Here the search runs over 12 crystals that contain gallium, seeking an estimated Vickers hardness of 8.11 GPa within 0.30 GPa. We compute one candidate at a time, with r2SCAN in VASP 6.6.1.

The following table collects the formation energy of the candidates, as found in earlier calculations.

| candidate | structure | formation energy (eV/atom) |
|---|---|---|
| Ga4As3P | Pmm2 | −0.470 |
| Ga4SbP3 | Amm2 | −0.376 |
| GaN | P4_2/mnm | −0.623 |
| Ga2InSbP2 | P3m1 | −0.238 |
| Ga3InN4 | Cm | −0.487 |
| Ga3SbAs2 | P3m1 | −0.347 |
| Ga3AsP2 | Imm2 | −0.496 |
| GaAlAs2 | P3m1 | −0.533 |
| GaInAs2 | P3m1 | −0.382 |
| GaAlN2 | P3m1 | −1.177 |
| GaIn3N4 | Cm | −0.232 |
| Ga4SbP3 | P6_3mc | −0.393 |

For crystals that contain gallium, previous results suggest that the estimated Vickers hardness is mostly lower where the formation energy is higher. The choice is guided by this. For the first candidate, Ga3SbAs2, the calculation gives 6.12 GPa. The result lies below the target. We therefore move to Ga4As3P, with a lower formation energy of −0.470 eV/atom, and obtain 7.67 GPa. A straight line through the last two results puts the target at a formation energy of about −0.505 eV/atom. Of the candidates left, Ga3AsP2 comes nearest (−0.496 eV/atom), and it gives 8.13 GPa. The search is therefore over: this crystal meets the requirement.